We want the biaxial strain in the (001) plane at which the density of TiAl3 (I4/mmm) reaches 3.36 g/cm³, within 0.01 g/cm³, and we find it with PBEsol calculations in VASP 6.6.1. The settings we can actually compute are -0.75, 0, +0.75 and +1.5 %, and that is the full list.

The first run, at 0 %, gives 3.43 g/cm³. Right now we are too high. Here the physics helps: stretching a crystal usually lowers its density. That points us to +0.75 %, which gives 3.39 g/cm³.

The linear estimate from the last two runs puts the target at about +1.31 %. So we go to +1.5 %, the nearest setting we have, which gives 3.35 g/cm³. That falls inside the tolerance around the target, and we are done after three runs.